The maximum zone-centre phonon frequency without LO shift of Sn2CO2 (single layer) should come to 649.16 cm⁻¹, within 2.00 cm⁻¹. The biaxial strain in its plane that achieves this is sought with r2SCAN in VASP 6.6.1. The available settings are 0, +1.5, +3 and +6 %, and nothing in between can be run.

The first run, at 0 %, gives 698.43 cm⁻¹. Already at an end of the range, the first run gave a value that is too high. That leaves settings on one side only. Next is +3 %, which gives 657.18 cm⁻¹.

The change helped but did not suffice. At +6 %, further along, the value is 649.04 cm⁻¹. This lies within the tolerance. Done in three runs.

The table gives every run, in order of execution.

| strain (%) | max. phonon at Γ, no LO shift (cm⁻¹) |
|---|---|
| 0 | 698.43 |
| 3 | 657.18 |
| 6 | 649.04 |